For W2TeO9 (Cmmm), the aim is a mean nearest-neighbour distance of 1.9096 Å, within 0.0010 Å, and the pressure needed for it is sought through calculations with PBE in VASP 6.6.1. Runs could be performed at 0, 2.5, 5 and 10 GPa and at no other settings.

The search begins at 0 GPa, which gives 1.9168 Å. The value so far was too high. Since pressure usually brings the atoms closer together, the next run moved to 2.5 GPa, which gave 1.9095 Å. Since this is within the tolerance of the target value, the search was complete after two runs. Interpolating between the runs places the exact value of 1.9096 Å at about 2.47 GPa.